So, for Ga2SbAs (R3m): which pressure brings its lattice parameter a to 4.2242 Å, to within 0.0070 Å? We'll work it out with PBE, using SIESTA. The runs are limited to 0, 1.5, 3, 4.5 and 6 GPa, with nothing in between.

At 0 GPa, the result is 4.2655 Å. So far the result is too high. The physics helps here: pressure usually shortens the lattice parameters. Following that, we pick 1.5 GPa, which comes out at 4.2230 Å. That lands inside the tolerance around the target of 4.2242 Å, so we stop. Between the runs, exactly 4.2242 Å would fall at approximately 1.46 GPa, by interpolation.